The volume per atom of crystals of space group Pnnm and the search for a match

There are 9 crystals of space group Pnnm to choose from. We want one with a volume per atom of 21.09 Å³, give or take 0.30 Å³. Each candidate is calculated in turn with PBE+U in VASP.

The mean atomic mass of every candidate is already known. The table lists it.

```
candidate    mean atomic mass (u)
EuFe4Sn2                    87.54
K2Zn4Co2O7                  37.97
Rb2Co6O7                    42.44
Mn2FeB2O6                   25.76
Eu3Ag8Sn3                  119.64
GdW4Si2                    135.54
GdGa2Fe4                    74.30
Sr2EuCu8Pb3                104.08
Cs3TmFe2O6                  64.61
```

Among crystals of space group Pnnm, a higher mean atomic mass mostly goes with a larger volume per atom, according to earlier results. The search uses this to pick the next candidate. K2Zn4Co2O7 comes first. It gives 13.66 Å³. The result is below the target. We turn to a crystal with a higher mean atomic mass: EuFe4Sn2, at 87.54 u. Its result is 18.53 Å³. A linear estimate points to a mean atomic mass near 113.60 u. The nearest remaining candidate is Eu3Ag8Sn3, with 119.64 u. Its result is 24.07 Å³. Fitting a straight line to the last two results gives a mean atomic mass of about 102.37 u. So Sr2EuCu8Pb3 is next, at 104.08 u. Its result is 21.37 Å³. This is the crystal the search was looking for.